The question is at what strain along [100] under uniaxial stress the density of HfTi3CN (Amm2) equals 7.33 g/cm³, give or take 0.01 g/cm³. Each run is a PBEsol calculation in Quantum ESPRESSO. The available settings are -3, -2, -1 and 0 %, and no others.

A first run at 0 % comes out at 7.29 g/cm³.

We are too low at the moment. Since stretching a crystal usually lowers its density, -2 % is the sensible next step. It comes out at 7.37 g/cm³.

The linear estimate from the last two runs is about -1.0 %. The closest available setting is -1 %, and it gives 7.33 g/cm³.

Good enough. The search is finished.